**Tuning the volume per atom of Al4SbAs2P (I-4) by biaxial strain in the (110) plane**

Using MACE 0.3.16 with MACE-MPA-0, we search for the biaxial strain in the (110) plane giving Al4SbAs2P (I-4) a volume per atom of 23.9 Å³, within 0.1 Å³. The available settings are 0, +0.8, +1.6 and +2.4 %, and runs are limited to these.

First, at +2.4 %: 24.7 Å³.

Next comes +0.8 %, chosen because stretching a crystal usually gives it more volume and the value so far is too high. This run gives 24.2 Å³.

Next, a linear estimate: about -0.16 %. The nearest available setting is 0 %, and it gives 23.9 Å³.

Since this falls within the tolerance, no further run is needed.